Which of 10 crystals of the CdI2 type has a maximum zone-centre phonon frequency without LO shift of 263.49 cm⁻¹, within 5.00 cm⁻¹? We calculate the maximum zone-centre phonon frequency without LO shift with r2SCAN+D3(BJ) in GPAW 26.7.0, one candidate at a time.

The mean atomic mass is already known for each candidate. The table lists it.

```
candidate  mean atomic mass (u)
HfS2                         81
SnS2                         61
MgI2                         93
SnSe2                        92
ZrS2                         52
ZrSe2                        83
PtSe2                       118
SnTe2                       125
PtS2                         86
ZrTe2                       115
```

Among crystals of the CdI2 type, earlier results link mean atomic mass and maximum zone-centre phonon frequency without LO shift: those with a higher mean atomic mass mostly have a lower maximum zone-centre phonon frequency without LO shift. This helps us pick. We start with SnTe2. The result is 157.60 cm⁻¹. The result is below the target. Next: a crystal with a lower mean atomic mass, namely PtS2 (86 u). Result: 344.67 cm⁻¹. Too high. We move to a higher mean atomic mass and pick ZrTe2, whose mean atomic mass is 115 u. This gives 218.26 cm⁻¹. Too low. We move to a lower mean atomic mass and pick MgI2, whose mean atomic mass is 93 u. This gives 265.28 cm⁻¹. The result is within the tolerance of the target. We have found the crystal.